Target: an ionisation energy of 3.956 eV, within 0.200 eV. Candidates: 12 films with (110) faces. Method: PBE+D3(BJ) in GPAW, one calculation per candidate. Structure relaxation was done separately, with PBEsol, ahead of the calculations reported here.

The table below shows each candidate's band gap, as found in earlier calculations.

| candidate | crystal structure | film | band gap (eV) |
|---|---|---|---|
| ZnSe(110) | – | 12 Å, Se at the surface | 1.787 |
| InP(110) | zinc blende | 12.5 Å | 1.132 |
| SiCO4(110) | C222_1 | 4.4 Å | 6.592 |
| AlN(110) | rock salt | 8.6 Å | 1.051 |
| GeO2(110) | rutile | 12.5 Å | 1.378 |
| GaP(110) | zinc blende | 3.9 Å | 1.913 |
| K2SiF6(110) | Fm-3m | 11.5 Å | 6.891 |
| SiO2(110) | rutile | 14.8 Å | 3.951 |
| Mg2Si(110) | antifluorite | 11.2 Å | 0.162 |
| CsCl(110) | CsCl type | 11.5 Å | 4.461 |
| C(110) | diamond | 3.8 Å, H-capped | 2.750 |
| ZnBeO2(110) | I-42d | 9.0 Å | 2.779 |

Among films with (110) faces, a larger band gap has mostly gone with a higher ionisation energy in earlier results. That is used here to pick candidates. We start with InP(110). Its ionisation energy comes out at 5.191 eV. The result is above the target. Moving to a smaller band gap, we try Mg2Si(110) (0.162 eV), which gives 3.901 eV. This crystal meets the target, so the search is done.